Finding a crystal with a chosen surface energy among films with (11-20) faces

Our task is to find, among 9 films with (11-20) faces, a crystal whose surface energy is 1.046 J/m², within 0.100 J/m². We use LDA in VASP 6.6.1 and calculate one candidate after another. Before we start, it helps to look at the mean nearest-neighbour distance of each candidate. These values come from earlier calculations:

| candidate | crystal structure | film | mean nearest-neighbour distance (Å) |
|---|---|---|---|
| ZrTiN2(11-20) | R-3m | 7.7 Å | 2.05 |
| GaAlN2(11-20) | P3m1 | 7.8 Å | 1.85 |
| WN(11-20) | WC type | 10.0 Å | 2.13 |
| Al5Ni2(11-20) | R-3m | 5.6 Å | 2.39 |
| BiSb(11-20) | R3m | 6.6 Å | 2.85 |
| MgZn2CdO4(11-20) | P3m1 | 4.9 Å | 1.91 |
| InAlSb2(11-20) | R3m | 11.1 Å | 2.68 |
| NbAlN2(11-20) | R-3m | 8.6 Å | 1.99 |
| ScAlCu2O4(11-20) | P-3m1 | 4.5 Å | 1.82 |

Earlier results for films with (11-20) faces show that those with a larger mean nearest-neighbour distance mostly have a lower surface energy. We use this to guide our choice.

We start with NbAlN2(11-20). Its surface energy comes out as 3.094 J/m². We are above the target, which points to a larger mean nearest-neighbour distance. The next candidate is InAlSb2(11-20), with a mean nearest-neighbour distance of 2.68 Å, and it gives 0.590 J/m². The value is below the target. We move to a smaller mean nearest-neighbour distance and pick Al5Ni2(11-20), with 2.39 Å, which gives 1.541 J/m². Here the search comes to an end without a hit. To see why, look at the range: based on what we have computed and the rule behind the search, the mean nearest-neighbour distance should sit between 2.39 Å and 2.68 Å. Every candidate still left lies outside it. Of the crystals we did compute, InAlSb2(11-20) came closest, with 0.590 J/m².